Which of 9 crystals of two elements has a volume per atom of 24.9 Å³, within 0.6 Å³? The volume per atom is calculated with mBEEF in GPAW 26.7.0 for one candidate at a time. For all candidates, the mean atomic mass is known beforehand. It is listed below.

```
candidate  structure  mean atomic mass (u)
HfS2       CdI2 type                  80.9
ZrS2       CdI2 type                  51.8
MoTe2       P6_3/mmc                 117.0
CdS         wurtzite                  72.2
CuO         P4_2/mmc                  39.8
ZnS         wurtzite                  48.7
SiC         wurtzite                  20.0
MoSe2       P6_3/mmc                  84.6
GaN         wurtzite                  41.9
```

Earlier results for crystals of two elements show that those with a higher mean atomic mass mostly have a larger volume per atom. This relation guides the choice among the candidates. The search starts with ZnS, which gives 19.9 Å³. Too low a result calls for a higher mean atomic mass. The choice falls on CdS, whose mean atomic mass is 72.2 u, and it gives 25.8 Å³. The value exceeds the target, so the search moves to a lower mean atomic mass, taking ZrS2 (51.8 u). Its result is 25.2 Å³. The result agrees with 24.9 Å³ within the tolerance, which identifies this crystal as the one sought.